## ZrPt3Se8 (P2/m): setting the volume per atom with the pressure

The question here is at which pressure the volume per atom of ZrPt3Se8 (P2/m) reaches 20.601 Å³, within 0.090 Å³. We answer it with PBE+D3(BJ) calculations in VASP. The available settings are limited to 0, 2, 4 and 6 GPa.

The first run, at 0 GPa, gives 21.369 Å³.

Our current value is too high, and pressure lowers the volume per atom. The search therefore moves to 2 GPa, which gives 20.549 Å³.

The result falls within the tolerance, so the search is finished after two runs.